The target is a band gap of 1.05 eV for Cd3TeO6 (P2_1/c), within 0.01 eV. The setting to vary is biaxial strain in the (001) plane. Each run uses r2SCAN in VASP. The geometries were not relaxed in this step. They had been relaxed with PBEsol before. The settings at which a calculation may be performed are restricted to -1, 0, +1 and +2 %.

At 0 %, the first run yields 1.26 eV.

The value is too high. With one run, the direction is open. A second run at +2 % yields 1.05 eV. The target is met within the tolerance. That ends the search after two runs.